I have 9 crystals of space group C2 that contain nitrogen to choose from and want one with a minimum direct gap of 0.68 eV, within 0.06 eV. The minimum direct gap is calculated with PBEsol in VASP, candidate by candidate.

I start from the mean nearest-neighbour distance of each candidate, known from earlier calculations:

```
candidate     mean nearest-neighbour distance (Å)
Ge3Sn3N8                                    1.889
Al2In5N7                                    2.008
Al4N3F3                                     1.873
ZrHf2Si2GeN8                                1.809
Sc4N3F3                                     2.067
YSc6GaN8                                    2.209
Ta3NbN4                                     2.205
Mg3Zn3Al4N8                                 1.944
Y2Sc2GaInN6                                 2.199
```

Within crystals of space group C2 that contain nitrogen, the earlier data show that a larger mean nearest-neighbour distance usually means a smaller minimum direct gap. This guides which crystal I look at next.

I start with Al4N3F3, whose minimum direct gap comes out as 3.17 eV. To bring the value down, I go to a crystal with a larger mean nearest-neighbour distance: Ta3NbN4 (2.205 Å). It gives 0.72 eV. After two runs, Ta3NbN4 gives 0.72 eV and so meets the target.